In this exercise, we search 14 films that contain bromine for one with an ionisation energy of 5.377 eV, to within 0.060 eV. Each candidate is calculated separately with PBE in the unnamed plane-wave code.

The following table shows the mean nearest-neighbour distance for all candidates, known from earlier calculations.

| candidate | crystal structure | film | mean nearest-neighbour distance (Å) |
|---|---|---|---|
| LiBr(001) | rock salt | 16.5 Å | 2.68 |
| BiSb2I2Br(100) | P2_1 | 8.7 Å | 2.84 |
| CsAuBr3(100) | I4/mmm | 11.9 Å | 2.75 |
| Ca3Sn2Br10(001) | – | 11 Å, Sn at the surface | 2.84 |
| CsKPtBr3Cl3(11-20) | R3m | 7.5 Å | 2.64 |
| Li3AgBrCl3(100) | I4mm | 5.2 Å | 2.43 |
| Cs5Br2Cl3(110) | – | 14 Å, Br at the surface | 3.52 |
| Ca3Pb2Br10(001) | – | 11 Å, Pb at the surface | 2.87 |
| Sr2Ca3Br10(001) | – | 11 Å, Sr at the surface | 2.92 |
| Cs2BrCl(10-10) | R-3m | 5.9 Å | 3.45 |
| Cd3Br2F4(111) | – | 10 Å, Br at the surface | 2.46 |
| Cs4PBr(11-20) | R-3m | 9.4 Å | 3.47 |
| KBrO3(11-20) | R3m | 15.1 Å | 1.91 |
| CaBr2(001) | – | 11 Å, Ca at the surface | 2.84 |

To choose the next candidate, we use a trend seen in earlier results for films that contain bromine: those with a larger mean nearest-neighbour distance mostly have a lower ionisation energy. Starting with Cs4PBr(11-20), we get an ionisation energy of 1.925 eV. That is too low, so the next candidate should have a smaller mean nearest-neighbour distance: Li3AgBrCl3(100), with 2.43 Å. It gives 6.361 eV. The result is above the target. We therefore pick a crystal with a larger mean nearest-neighbour distance, CsAuBr3(100) (2.75 Å), and get 6.189 eV. Too high. Next is Sr2Ca3Br10(001), whose mean nearest-neighbour distance is larger, at 2.92 Å. Its result is 6.009 eV. Since we are above the target, we move to a larger mean nearest-neighbour distance and try Cs2BrCl(10-10), with a mean nearest-neighbour distance of 3.45 Å. This gives 5.360 eV. The result is within the tolerance, and this crystal is the one the search was after.